## Looking through crystals of space group F-43m for a given maximum atomic spin moment

Among 13 crystals of space group F-43m, which one reaches a maximum atomic spin moment of 0.466 μB within 0.090 μB? The maximum atomic spin moment is calculated for a single candidate at a time, using PBEsol in SIESTA.

From earlier calculations, the density of states near the Fermi level of each candidate is already known, and the table below lists these values.

```
candidate   DOS within 0.2 eV of the Fermi level (states/eV per atom)
BeCoNiGe                                                        0.683
CaZrFe4                                                         0.783
SrCaNbFeO6                                                      0.361
CaScFe4                                                         0.905
InCoNiCu                                                        1.414
FePd2Pt                                                         0.723
SrCaFeBiO6                                                      0.207
NbCo4W                                                          1.665
CuAgRhRu                                                        1.569
GaCoNiCu                                                        1.214
TaNbCo4                                                         1.511
CaTaFe4                                                         0.692
AlCoNiCu                                                        1.212
```

Earlier results for crystals of space group F-43m show that those with a higher density of states near the Fermi level mostly have a smaller maximum atomic spin moment, and we use this to guide the choice.

Starting with AlCoNiCu, we get 0.685 μB. The result is above the target, so we pick a crystal with a higher density of states near the Fermi level. InCoNiCu, at 1.414 states/eV per atom, gives 1.004 μB. The rule of thumb fails for InCoNiCu, whose result lies further from the target. So the density of states near the Fermi level is not all that counts. We continue. To bring the result down, we choose NbCo4W, whose density of states near the Fermi level is higher at 1.665 states/eV per atom. The calculation gives 0.251 μB. Drawing a straight line through the last two points, we expect the target at a density of states near the Fermi level of roughly 1.593 states/eV per atom. CuAgRhRu, with 1.569 states/eV per atom, is nearest among those left. Its result is 0.530 μB. This crystal meets the target of 0.466 μB within the tolerance, which ends the search after four runs.